Crystals of four elements: a search by effective hole mass

Here we have 11 crystals of four elements, and we look for one with an effective hole mass of 0.424 mₑ, within 0.090 mₑ. The effective hole mass is calculated for one candidate at a time with MS2 in GPAW. The crystal structures themselves come from an earlier relaxation with r2SCAN, a separate method. Before we start, it helps to look at the minimum direct gap of each candidate. These values come from earlier calculations:

```
candidate	structure	minimum direct gap (eV)
Mg2TiGeO6	Cc	4.2
CaHfAl2O6	P4/mmm	3.1
HfAl2PbO6	P4/mmm	3.0
AlGaIn2O6	Cm	1.8
HfTiPb2O6	R3m	2.8
Si2GeCO8	C2	5.3
LuAlGa2Se6	R3	0.7
AlB2SbP2	P3m1	1.2
Sc2GaInO6	R3	3.5
NaCNO	R3m	5.0
Cs2AgSbCl6	Fm-3m	2.5
```

Earlier results tell us something useful about crystals of four elements: when the minimum direct gap is larger, the effective hole mass is mostly larger as well. This guides which candidate we pick.

First we calculate CaHfAl2O6 and get an effective hole mass of 0.814 mₑ. Since the result is too high, the next candidate should have a smaller minimum direct gap. We take Cs2AgSbCl6 (2.5 eV) and get 0.403 mₑ. This is the one we were after, with the target of 0.424 mₑ met, and the search ends after two runs.